Among 12 crystals of space group Amm2, which one reaches a Young's modulus of 377 GPa within 6 GPa? SevenNet-0 calculations in SevenNet 0.13.0 test one candidate at a time. Each candidate's volume per atom, as found in earlier calculations, appears in the table below.

```
candidate	volume per atom (Å³)
KHf2BiO6	14.44
MgHg3Se2S2	27.97
La2BC3	17.50
Sr2NbBiO6	24.34
TiTaNbN3	10.72
SiGe6Pb	25.79
Na2TaNbO6	17.23
Sr2Pd4BiAsP2	21.08
Si3Ge4Pb	24.59
MnFe3CoNiPt2	12.54
Hf3CoNiSi3	15.28
Sr2HfTiO6	13.45
```

Earlier results for crystals of space group Amm2 show that those with a larger volume per atom mostly have a lower Young's modulus. This guides the choice among the candidates.

For the first candidate, La2BC3, the Young's modulus comes out as 76 GPa.

The value is too low. With a smaller volume per atom of 10.72 Å³, TiTaNbN3 is next and gives 379 GPa.

This is the crystal that was looked for, and the search stops here.